A crystal of required ionisation energy, sought among films that contain nitrogen

The task is to find, among 8 films that contain nitrogen, one with an ionisation energy of 5.419 eV to within 0.040 eV. Candidates are calculated one by one with LDA in Quantum ESPRESSO.

Earlier calculations give the band gap of every candidate, as set out in the following table.

| candidate | crystal structure | film | band gap (eV) |
|---|---|---|---|
| InAlN2(11-20) | P3m1 | 4.9 Å | 0.7 |
| AlGaInN3(001) | P2_1 | 14.6 Å | 1.7 |
| InN(10-10) | wurtzite | 12.2 Å | 0.2 |
| Si15P2N18(0001) | – | 7 Å, P at the surface | 1.4 |
| KNO3(010) | Pnma | 10.6 Å | 2.4 |
| LiSi2N3(110) | Cmc2_1 | 9.1 Å | 3.6 |
| Sc2AlIn3N6(010) | C2/m | 9.5 Å | 0.7 |
| ZnGeN2(100) | Pna2_1 | 5.4 Å | 1.5 |

Within films that contain nitrogen, earlier work shows that a higher ionisation energy is mostly found together with a larger band gap, and candidates are chosen accordingly.

Starting with AlGaInN3(001), one obtains 6.348 eV.

The result exceeds the target. The next candidate is therefore InN(10-10), whose band gap is smaller at 0.2 eV, and it yields 5.394 eV.

After two runs, InN(10-10) gives 5.394 eV, which is within tolerance.